The question is simple to state: what strain along [100] under uniaxial stress gives Zr2HfTiO8 (Pm) an effective hole mass of 2.71 mₑ, to within 0.01 mₑ? Calculations with PBEsol in GPAW 26.7.0 provide the answer. For this question, I am limited to 0, +1.2, +2.4 and +3.6 %.

I start with a run at 0 % and obtain 2.77 mₑ. At the extreme setting I started from, the result was too high. With just one direction left open, +2.4 % is next, and it gives 2.65 mₑ. Fitting a straight line through the two latest runs, I estimate +1.2 %. At +1.2 %, the closest setting available, the value is 2.71 mₑ. This is within the tolerance, so the search ends here.